Which of 16 crystals that contain fluorine has a mean nearest-neighbour distance of 1.9657 Å, within 0.0200 Å? The mean nearest-neighbour distance is calculated with PBEsol in SIESTA for one candidate at a time. For all candidates, the mean atomic mass is known beforehand. It is listed below.

| candidate | structure | mean atomic mass (u) |
|---|---|---|
| In2H2ClF3 | Fmmm | 40.51 |
| Rb2InAgF6 | Fm-3m | 50.76 |
| Rb4IF3 | Pm-3m | 65.72 |
| NaAgF3 | cubic perovskite | 37.57 |
| Ag5Br4F | I4/mmm | 87.80 |
| CsBiF4 | R-3m | 69.65 |
| Y3CF5 | P-62m | 41.52 |
| CaZnF4 | Cmmm | 30.24 |
| HfGaP2F | P-6m2 | 65.83 |
| Na3YF6 | Fm-3m | 27.19 |
| Zr2Pb2N3F3 | Pmmm | 69.59 |
| CuSnPF | P4/mmm | 58.06 |
| Cd3Br4F2 | I4/mmm | 77.20 |
| KAlF4 | P4/mbm | 23.68 |
| MgAuF3 | cubic perovskite | 55.65 |
| K2PdF4 | I4/mmm | 37.23 |

Earlier results for crystals that contain fluorine show that those with a higher mean atomic mass mostly have a larger mean nearest-neighbour distance. This relation guides the choice among the candidates.

The calculation for the first candidate, Rb2InAgF6, yields 2.3335 Å. This is too high, so a crystal with a lower mean atomic mass comes next: KAlF4, with a mean atomic mass of 23.68 u. It gives 1.9761 Å. It is thus the crystal that was looked for.